Target mean nearest-neighbour distance of WSnO5 (I4mm): determination of the required pressure

Sought is the pressure at which WSnO5 (I4mm) has a mean nearest-neighbour distance of 1.8371 Å, within 0.0020 Å. Calculations with r2SCAN in the unnamed code are used. Only 0, 5, 10, 15 and 20 GPa are supported as settings for new runs.

Starting at 0 GPa, the result is 1.8520 Å. It is known that pressure usually brings the atoms closer together. With the current value too high, 10 GPa was therefore chosen next, and 1.8222 Å was obtained.

From a straight line through the last two results, the target is expected at about 5.0 GPa. The run at 5 GPa, the nearest possible, gives 1.8361 Å. The target of 1.8371 Å is thus met within the tolerance, and the search is concluded after three runs.